At which strain along [010] under uniaxial stress does the density of AlGaIn2N4 (Pm) reach 5.865 g/cm³, within 0.006 g/cm³? Calculations with PET-OMat-S in UPET answer this. We can run the calculation at -1, 0, +1 and +2 % only.

We begin at +2 % and get 5.790 g/cm³. The value so far is too low. We know that stretching a crystal usually lowers its density. So the next setting is +1 %. It gives 5.817 g/cm³. Draw a straight line through the last two results. It meets the target near -0.8 %. So the next run is at -1 %, which gives 5.877 g/cm³. The target is between the values at -1 % and +1 %. We try 0 % and get 5.847 g/cm³. No setting meets the target. The settings -1 % and 0 % are neighbours, and 5.865 g/cm³ lies between their results. Neither is close enough. The nearest is -1 %, which gives 5.877 g/cm³. Linear interpolation puts the target at about -0.6 %.